Which of 11 crystals that contain oxygen has a density of 7.22 g/cm³, to within 0.20 g/cm³? Candidates are calculated one after another with LDA in CP2K. The table below gives the known mean atomic mass for every candidate.

| candidate | structure | mean atomic mass (u) |
|---|---|---|
| GeO2 | P4_2/mnm | 34.9 |
| VInPb2O6 | Pmm2 | 67.6 |
| MgScGaO4 | R3m | 29.0 |
| ZrO2 | CdI2 type | 41.1 |
| Ca4Bi2O | I4/mmm | 84.9 |
| In2O3 | C2/m | 55.5 |
| TiMnO3 | R3c | 30.2 |
| GaInBi2O6 | P-3m1 | 69.8 |
| Ca3ZnO4 | Imm2 | 31.2 |
| TiSnO4 | P6_3mc | 38.4 |
| ZrMn2SnO6 | R3 | 41.6 |

Previous results for crystals that contain oxygen suggest that the density is mostly higher when the mean atomic mass is higher, and the candidates are chosen accordingly.

The first candidate is Ca3ZnO4, whose density comes out as 3.56 g/cm³. Too low. The search turns to GaInBi2O6, whose mean atomic mass of 69.8 u is higher, and finds 7.94 g/cm³. A straight line through the last two results puts the target at a mean atomic mass of about 63.5 u. Among the remaining candidates, VInPb2O6 comes nearest, with 67.6 u, and it gives 8.03 g/cm³. The result for VInPb2O6 moved away from the target, contrary to the rule of thumb, which shows that the mean atomic mass alone does not decide the outcome. The search continues. With the value too high, ZrMn2SnO6 is chosen next for its lower mean atomic mass of 41.6 u. The calculation returns 6.05 g/cm³. From the last two results, a linear estimate suggests a mean atomic mass of about 57.0 u. The nearest candidate still available is In2O3, with a mean atomic mass of 55.5 u. It returns 7.10 g/cm³. The result is within the tolerance, and the search ends with this crystal.